I searched for the pressure that gives Al4C3 (R-3m) a longitudinal speed of sound of 10.25 km/s, accepting a deviation of 0.04 km/s. All runs used PET-OMAD-S with UPET 0.3.1. Calculations can only be run at the following settings: 0, 5, 10, 15 and 20 GPa.

At 0 GPa, the calculation gives 10.08 km/s. An extreme setting was used first, and the value it produced is too low. The remaining options are all on one side, so the next run is at 10 GPa, with the result 10.52 km/s. A straight line through the last two runs reaches the target at about 3.9 GPa. The nearest available setting is 5 GPa, which gave 10.28 km/s. This lies within the tolerance, so the search ends here.

For completeness, the runs are listed here in the order in which they were done.

```json
[
  {"pressure (GPa)": 0, "longitudinal speed of sound (km/s)": 10.08},
  {"pressure (GPa)": 10, "longitudinal speed of sound (km/s)": 10.52},
  {"pressure (GPa)": 5, "longitudinal speed of sound (km/s)": 10.28}
]
```